### The mean nearest-neighbour distance of IrMoSiGe (Pmm2) as the pressure is varied

In this exercise we ask at which pressure the mean nearest-neighbour distance of IrMoSiGe (Pmm2) reaches 2.601 Å, within 0.001 Å. We answer the question with r2SCAN calculations in VASP. The set of possible settings is fixed: runs can be made at 0, 3, 6 and 9 GPa, but not at any other value.

At 3 GPa, where we start, the calculation gives 2.591 Å.

Since the value is too low and pressure usually brings the atoms closer together, there is no need to test settings on the other side. The next run, at 0 GPa, produces 2.602 Å. This is close enough to 2.601 Å, so the answer is 0 GPa, where we obtain 2.602 Å. The search took two runs.